The task: among 10 crystals of space group I4mm, find one with a Debye temperature of 184 K, within 10 K. Each candidate is calculated in turn with PET-MAD-S 1.6 in UPET. We already have the mean atomic mass for all candidates:

```
candidate    mean atomic mass (u)
CdIrSi3                        78
V3W2MoSi3                      78
AlGaInAs3                      73
TiTaNbC3                       60
SrZnSi3                        47
ScInBiN3                       68
AlGaInSb3                      96
Zn2InCd3Pt2                   122
AlGaInP3                       51
AlGaInN3                       42
```

For crystals of space group I4mm, earlier results help. When the mean atomic mass is higher, the Debye temperature is mostly lower. The choice follows this trend. The search begins with AlGaInN3. It gives 598 K. Too high. We move to a higher mean atomic mass and pick AlGaInSb3 (96 u). The result is 233 K. That is too high. So a crystal with a higher mean atomic mass comes next: Zn2InCd3Pt2, whose mean atomic mass is 122 u. It gives 178 K. It meets the tolerance. This crystal is the answer, found after three runs.